Which of 10 crystals that contain boron has a density of 3.733 g/cm³, within 0.100 g/cm³? The density is calculated with rev-vdW-DF2 in VASP 6.6.1, one candidate at a time.

For every candidate the mean atomic mass is known in advance:

| candidate | mean atomic mass (u) |
|---|---|
| AlBAsN (Cm) | 31.68 |
| AlB4Sb2N3 (Cm) | 35.58 |
| AlB4P2N3 (Cm) | 17.42 |
| BN (P-6m2) | 12.41 |
| AlB4As2N3 (Cm) | 26.21 |
| CuAgB2C2 (P-3m1) | 36.18 |
| AlB5N6 (Pm) | 13.76 |
| AuBS2 (Pmc2_1) | 67.97 |
| B3Sb2N5 (Fmm2) | 34.60 |
| InBN2 (R32) | 38.41 |

For crystals that contain boron, earlier results link a higher mean atomic mass to a higher density in most cases, which helps pick the next candidate.

AuBS2 comes first. Its density is 5.750 g/cm³. Too high. Next comes InBN2, with a lower mean atomic mass of 38.41 u. Result: 4.958 g/cm³. Above the target. AlB4As2N3 has a lower mean atomic mass, 26.21 u, and gives 3.286 g/cm³. The last two results, joined by a straight line, reach the target at a mean atomic mass of about 29.47 u. Of those left, AlBAsN (31.68 u) is closest. It gives 3.786 g/cm³. With 3.786 g/cm³, AlBAsN meets the target of 3.733 g/cm³.